This part of the data set asks at which biaxial strain in the (0001) plane the in-plane stress of Al3As2P (P3m1) reaches -1.83 GPa, within 0.40 GPa. The answer comes from calculations with PBEsol in Quantum ESPRESSO. The data set contains runs for -2.4, -1.2, +1.2 and +2.4 %, and for no other settings.

A first run is made at +1.2 %. It gives 1.94 GPa.
The current value is too high, and more stretching needs more tensile stress. The search therefore moves to -1.2 %, which gives -2.09 GPa.
That lies close enough to the target of -1.83 GPa, so no further runs are needed.